Screening of arsenic-doped crystals that contain cobalt for a chosen change in volume per atom

The aim is a change in volume per atom of 2.4 % (within 0.1 %) among 9 arsenic-doped crystals that contain cobalt. r2SCAN calculations in VASP 6.6.1 treat one candidate at a time. For each candidate, the distance to the site's neighbours from earlier calculations is shown below.

| candidate | crystal structure | defect | mean distance to neighbours (Å) |
|---|---|---|---|
| Nb4CoSi | P4/mcc | As-doped, cell of 24 atoms | 2.6868 |
| CoNi3Si8 | I4/mmm | As-doped, cell of 24 atoms | 2.3709 |
| CoNi3Si2 | Pmc2_1 | As-doped, cell of 24 atoms | 2.4288 |
| BeCo | CsCl type | As-doped, cell of 32 atoms | 2.2863 |
| Nb4CoP | P4/mcc | As-doped, cell of 24 atoms | 2.6654 |
| CoPtO2 | R-3m | As-doped, cell of 28 atoms | 1.8885 |
| Co3Si | P6_3/mmc | As-doped, cell of 24 atoms | 2.4584 |
| Co3NiSi8 | Pm-3m | As-doped, cell of 24 atoms | 2.3222 |
| CoNi2Si6 | I4/mmm | As-doped, cell of 36 atoms | 2.3617 |

Within arsenic-doped crystals that contain cobalt, previous results link a larger distance to the site's neighbours mostly to a smaller change in volume per atom. The next candidate is chosen with this in mind.

The calculation for As-doped Nb4CoP comes first and returns 1.2 %.

Next is As-doped BeCo, whose distance to the site's neighbours of 2.2863 Å is smaller. Its result is 2.4 %.

With this, the crystal sought is found after two runs.